Among 12 crystals of three elements, we look for one whose transverse speed of sound lies within 0.090 km/s of 2.123 km/s. The calculations use UPET 0.3.1 at the PET-MAD-S 1.6 level, one candidate at a time. Each candidate's volume per atom has already been calculated. The values are summarised in the table below.

| candidate | structure | volume per atom (Å³) |
|---|---|---|
| TiAl2Cu | P-6m2 | 14.7 |
| Li3NbS4 | P-43m | 28.0 |
| BiSbTe3 | Cc | 35.4 |
| Al3Ga2As5 | R3m | 22.9 |
| AlCuTe2 | R3m | 27.5 |
| TaW2Mo2 | Cm | 16.2 |
| Mg3Se2S | P-3m1 | 19.6 |
| Cu2AgPt | I4/mmm | 13.9 |
| BaSbH | R3m | 30.3 |
| ZrTaB2 | R-3m | 13.4 |
| Pb2BrN | R-3m | 24.0 |
| ZnCd2S3 | I-4m2 | 23.3 |

Among crystals of three elements, a larger volume per atom has mostly gone with a lower transverse speed of sound in earlier results. The search uses this to decide which candidate to try.

We begin with TiAl2Cu, which gives 3.507 km/s. The result lies above the target. We therefore move to a larger volume per atom and try AlCuTe2 (27.5 Å³), which gives 2.057 km/s. As this falls within the tolerance, the search ends with this crystal after two runs.